This exercise finds the biaxial strain in the (0001) plane giving MoN (P6_3/mmc) a density of 9.42 g/cm³, within 0.02 g/cm³. All runs are PBEsol calculations in the unnamed plane-wave code. The calculations can be set up for the following settings and no others: -2.4, -1.6, -0.8 and 0 %.

We start at 0 % and obtain 9.31 g/cm³.

So far the result is too low. We know that stretching a crystal usually lowers its density. This points to -0.8 % as the next setting, which gives 9.42 g/cm³.

The result lies within the tolerance, and the target of 9.42 g/cm³ is met after two runs.